# Search over pressure for a target volume per atom in RbPb2I5 (I4/mcm)

Goal: find the pressure at which the volume per atom of RbPb2I5 (I4/mcm) reaches 32.393 Å³, within 0.300 Å³. We run PBEsol+D3 calculations in SIESTA. The only settings we can calculate are 0, 2, 4 and 6 GPa.

The run at 0 GPa gives 37.357 Å³. The value so far is too high. Since pressure lowers the volume per atom, the next run moves to 4 GPa, which gives 32.541 Å³. This meets the target of 32.393 Å³, so no further runs are needed.